For ScTaO4 (Cmmm), the mean nearest-neighbour distance depends on biaxial strain in the (001) plane. The aim is a value of 2.0092 Å, within 0.0010 Å. The calculations are done with PBEsol in VASP 6.6.1. The settings at which a calculation may be performed are restricted to -1.6, -0.8, 0, +0.8 and +1.6 %.

The search begins at 0 %. There the value is 1.9970 Å. So far the result was too low. It is known that stretching a crystal usually moves its atoms apart. That pointed to +1.6 % as the next setting. The run gave 2.0090 Å. The target is met within the tolerance. That ends the search after two runs.